### Search over pressure for the target change in volume per atom of Sn5Te2SeS2 (I4mm)

This search looks for the pressure at which the change in volume per atom of Sn5Te2SeS2 (I4mm) comes to -4.95 %, within 0.60 %, using PBE in VASP 6.6.1. For this question, the workflow performs runs at 1.5, 3, 4.5 and 6 GPa and at no intermediate setting.

We start at 4.5 GPa and obtain -9.71 %. The first result falls short of the target, but one point does not fix the direction. A run at 1.5 GPa gives -3.80 %. Between 1.5 GPa and 4.5 GPa the result crosses the target, so we run at 3 GPa and get -6.98 %. Both neighbouring settings, 1.5 GPa and 3 GPa, miss the tolerance, although their results lie on either side of the target of -4.95 %. Of the two, 1.5 GPa is closer, with -3.80 %. A linear estimate puts the target at about 2.0 GPa.